### Search for a target band gap among crystals of space group I4_1/a that contain oxygen

We looked for a band gap of 3.46 eV, within 0.10 eV, among 8 crystals of space group I4_1/a that contain oxygen. One candidate at a time was calculated with LDA in Quantum ESPRESSO 7.5. Before these calculations, the structures were relaxed with PBEsol, which is a different method. Each candidate is listed below with its known mean atomic mass.

```
candidate  mean atomic mass (u)
AgReO4                     59.7
CaMoO4                     33.3
AuReO4                     74.5
RbTcO4                     41.1
ZrHfO4                     55.6
ZrSiO4                     30.6
ZrGeO4                     38.0
KTcO4                      33.3
```

Among crystals of space group I4_1/a that contain oxygen, a higher mean atomic mass mostly goes with a smaller band gap, according to earlier results. We use this to guide the search.

1. We started with ZrSiO4, which gave 4.22 eV.
2. Since the value was above the target, we chose a crystal with a higher mean atomic mass. The choice was RbTcO4, at 41.1 u, which gave 3.54 eV.

It is therefore the crystal that was looked for. The search required two runs.